We want a crystal among 9 crystals of four elements whose minimum direct gap is 0.9 eV to within 0.1 eV. Each candidate is calculated separately with r2SCAN in VASP. The table lists the formation energy of each candidate, taken from earlier calculations.

```
candidate           formation energy (eV/atom)
MgCdHgS3 (P3m1)                        -0.8730
MgZnCd3Te5 (R3m)                       -0.6492
Mg2Pb2Te3Se (Fmm2)                     -0.6996
In3AgP2Se2 (P-4m2)                     -0.4467
ZrHfGe2O6 (P4/mmm)                     -2.2611
ZnCd3Te3Se (R3m)                       -0.5914
Al2In2Sb3As (Pmm2)                     -0.2794
MgVPO6 (Cm)                            -2.5454
Si2GeSnO8 (Imm2)                       -2.2918
```

Earlier calculations on crystals of four elements show formation energies and minimum direct gaps mostly moving in opposite directions: a higher formation energy tends to come with a smaller minimum direct gap. The search relies on this.

Mg2Pb2Te3Se is calculated first and gives 1.5 eV. The last result is above the target, so In3AgP2Se2 follows, whose formation energy of -0.4467 eV/atom is higher. It yields 0.4 eV. A straight line through the last two results puts the target at a formation energy of about -0.5617 eV/atom. Of the remaining candidates, ZnCd3Te3Se comes nearest (-0.5914 eV/atom) and gives 0.9 eV. The result meets the target, so this crystal ends the search.